At which strain along [0001] under uniaxial stress does the minimum direct gap of Na3LiS4 (P-6m2) reach 2.323 eV, within 0.008 eV? Calculations with HSE06@PBE in GPAW answer this. These calculations start from structures relaxed beforehand with PBEsol. The available settings are -3, -2, -1 and 0 %. No others can be used.

At -1 %, the first run yields 2.268 eV.

The result falls short of the target. We need a second point to find the direction. At -3 % we get 2.372 eV.

The last two runs suggest, on a straight line, about -2.1 %. So the next run is at -2 %, the nearest setting. It gives 2.320 eV.

The result lies within the tolerance. No further runs are needed.